# Band gap of MgHgS2 (P-4m2) as a function of share of S replaced by Se

Using GPAW with HSE06@PBE, we search for the share of S replaced by Se that brings the band gap of MgHgS2 (P-4m2) to 2.127 eV within 0.030 eV. All crystal structures had been relaxed with PBEsol prior to these calculations. Calculations are available only at 0, 25, 75 and 100 %.

At 100 %, the result is 1.469 eV. The first run, at an extreme setting, gave a value too low, so only settings on one side remain. 25 % is next and gives 1.883 eV. The direction is right, the step too small. At 0 %, further on, the result is 2.115 eV. This satisfies the tolerance, and the search is complete after three runs.

All runs described above are listed below in the order performed.

```json
[
  {"share replaced (%)": 100, "band gap (eV)": 1.469},
  {"share replaced (%)": 25, "band gap (eV)": 1.883},
  {"share replaced (%)": 0, "band gap (eV)": 2.115}
]
```